We ask at which pressure the band gap of Mg3ZnO4 (Pm-3m) reaches 2.409 eV, within 0.030 eV, and answer this with PBEsol calculations in FLEUR MaX-R8.1. Runs are available at 0, 5, 10, 15 and 20 GPa and at no other settings.

The first run, at 0 GPa, gives 2.240 eV. Because the first run was already at a limit of the range and came out too low, the remaining choices all fall on one side. 10 GPa was next in line and produced 2.536 eV. Following a straight line through the two most recent runs, we expect the target around 5.7 GPa. At 5 GPa, the nearest available setting, we obtain 2.394 eV. This is close enough to 2.409 eV to satisfy the tolerance, and the search stops at this point.